**Setting the strain along [010] under uniaxial stress so that Ti2W5 (C2/m) has the required uniaxial stress**

Task: determine the strain along [010] under uniaxial stress for which the uniaxial stress of Ti2W5 (C2/m) equals -1.84 GPa to within 0.40 GPa, using PET-OMat-S calculations in UPET. The runs are restricted to -1.6, -0.8, +0.8 and +1.6 %, and no other settings are available.

Run 1 at +0.8 %: 1.85 GPa. The current result is too high. Given that more stretching needs more tensile stress, -1.6 % is the sensible next choice, and it yields -3.96 GPa. A linear estimate from the last two runs puts the target near -0.72 %. We take the closest setting, -0.8 %, and obtain -1.93 GPa. That is close enough to the target, so we stop here.